We seek, among 11 crystals of two elements, a crystal with a refractive index of 2.434. A deviation of 0.050 is accepted. Each candidate is calculated separately with PBEsol, using VASP.

The band gap of each candidate is known from earlier calculations. The values are listed below.

| candidate | structure | band gap (eV) |
|---|---|---|
| MgS2 | Pa-3 | 2.339 |
| ScP | zinc blende | 1.506 |
| La2S3 | P-3m1 | 2.112 |
| LiBr | zinc blende | 4.859 |
| NaBr | zinc blende | 4.151 |
| SiC | zinc blende | 1.235 |
| KN3 | R-3m | 4.320 |
| RbBr | rock salt | 4.218 |
| MgSe | NiAs type | 2.365 |
| Sc2O3 | P-3m1 | 3.415 |
| Li2Se | antifluorite | 2.808 |

The choice is guided by a trend. For crystals of two elements, those with a larger band gap mostly show a lower refractive index.

1. A first calculation, for RbBr, gives a refractive index of 1.608.
2. Too low. We move to a smaller band gap and select MgS2, with 2.339 eV. There the value is 2.425.

This crystal meets the requirement, and the search ends.